Using r2SCAN in the unnamed plane-wave code, candidates among 12 crystals that contain zirconium are calculated one by one until one has a formation energy within 0.10 eV/atom of -2.95 eV/atom.

The mean atomic mass of each candidate is already known:

| candidate | mean atomic mass (u) |
|---|---|
| ZrTiO4 (Pmma) | 33.85 |
| KScZr2O6 (Pmm2) | 36.25 |
| ZrHfTiN3 (C2/m) | 59.93 |
| Zr3NbN4 (Pm-3m) | 52.83 |
| Zr2SiSnO8 (P-1) | 38.10 |
| ZrHfSiGe (Pmma) | 92.61 |
| ZrIr6Si3Ge3 (P-6m2) | 118.98 |
| Zr2HfSnSe2O6 (Fmm2) | 61.13 |
| ZrSiC2 (R3m) | 35.83 |
| ZrNi4Sn (F-43m) | 74.12 |
| ZrTiW2N4 (I-4m2) | 70.35 |
| ZrTi2VN2 (Amm2) | 44.32 |

Since earlier results for crystals that contain zirconium mostly pair a higher mean atomic mass with a higher formation energy, this trend directs the search.

Candidate one, ZrIr6Si3Ge3, has a formation energy of -0.36 eV/atom. Too high. Next is Zr2HfSnSe2O6, chosen for its lower mean atomic mass of 61.13 u, and it gives -2.63 eV/atom. From the last two results, a linear estimate points to a mean atomic mass of about 52.97 u. Of the remaining crystals, Zr3NbN4, at 52.83 u, is nearest. It gives -1.72 eV/atom. The rule of thumb fails for Zr3NbN4, whose result moved away from the target. Since mean atomic mass does not settle it alone, the search goes on. To bring the value down, ZrTiO4 is taken next, since its mean atomic mass is lower (33.85 u). The result is -3.49 eV/atom. The straight line through the last two points meets the target at a mean atomic mass near 39.64 u. The candidate closest to this is Zr2SiSnO8 (38.10 u): -2.91 eV/atom. That matches the target of -2.95 eV/atom, and the search stops after five runs.